Finding the strain along [100] under uniaxial stress that gives Co2Ni5 (Immm) a target mean nearest-neighbour distance

Using PET-OMat-S as run in UPET 0.3.1, calculations are performed for Co2Ni5 (Immm) at several values of the strain along [100] under uniaxial stress until its mean nearest-neighbour distance lies within 0.0003 Å of 2.4671 Å. Runs can be carried out only at -1, 0, +1 and +2 %, so the answer has to be found among these settings.

The initial run is made at 0 % and gives 2.4627 Å. Stretching a crystal usually moves its atoms apart, as is known from physics. With the current value too low, this fixes the side on which the next setting lies, and +2 % was therefore run. Its result was 2.4678 Å.

The target lies between the results at 0 % and +2 %, so the next run is made at +1 %, between the two. It gives 2.4671 Å. The value now agrees with the target of 2.4671 Å within the tolerance, and the search is complete after three runs.

The table below lists all of the runs described above, in the order in which they were carried out.

```
strain (%)  mean nearest-neighbour distance (Å)
0                                        2.4627
2                                        2.4678
1                                        2.4671
```